At what share of Sb replaced by As is the estimated Vickers hardness of Al3GaSb4 (Pm) equal to 6.01 GPa, within 0.09 GPa? PET-MAD-S 1.6 calculations in UPET give the answer. Calculations can be done at 0, 25, 50, 75 and 100 % and at no other setting.

Starting at 25 % gives 4.61 GPa. That is too low, and one run does not show which way to go. A second run at 75 % gives 5.45 GPa. Right direction, too short a step. The next run goes on to 100 % and gives 6.00 GPa. That result is close enough to 6.01 GPa. The search stops after three runs.